# Looking through crystals of space group Pm that contain sulfur for a given mean nearest-neighbour distance

The task here is to find, among 13 crystals of space group Pm that contain sulfur, a crystal whose mean nearest-neighbour distance is 2.6250 Å within 0.0200 Å. Each candidate is calculated in turn with LDA in SIESTA.

The mean atomic mass of each candidate is already known and is listed in the table below.

```
candidate,mean atomic mass (u)
Ge2TeS,76.2
Sn2TeS,99.3
Pb2TeS,143.5
TiSnSe3S,72.6
W2Sn2Se7S,99.2
NbMo3Se5S3,72.6
ZrHfTe2S2,98.2
Al8Te3Se3S2,56.2
NbWMo2Se5S3,80.0
Ga4In4Se5S3,76.8
In8Te3Se3S2,100.1
MgZnCd2S4,55.3
WMo3S8,60.7
```

The search is guided by a trend seen in earlier results for crystals of space group Pm that contain sulfur, namely that those with a higher mean atomic mass mostly also have a larger mean nearest-neighbour distance. Starting with TiSnSe3S, we obtain a mean nearest-neighbour distance of 2.5140 Å. The result lies below the target, and we therefore turn to a crystal with a higher mean atomic mass: ZrHfTe2S2, whose mean atomic mass is 98.2 u. It gives 2.6180 Å. Since the result falls within the tolerance, the search ends with this crystal.